The question is at which share of S replaced by Se the gap between filled and empty levels of SiS2 (CdI2 type) reaches 2.158 eV, to within 0.007 eV. Calculations with VASP 6.6.1 at the HSE06+D3 level are used to answer it. Calculations are, however, available only at 0, 2.08, 3.12 and 5.56 %, so the answer must be drawn from these settings alone.

The calculation at 3.12 % returns 2.139 eV. The result lies below the target, but one run cannot indicate the direction to move. A second run at 0 % gives 2.261 eV. Since 0 % and 3.12 % bracket the target, 2.08 %, lying between them, is tried next and yields 2.160 eV. With 2.160 eV at 2.08 %, the target of 2.158 eV is met, after three runs. An interpolation between the calculated points puts the exact value of 2.158 eV at roughly 2.18 %.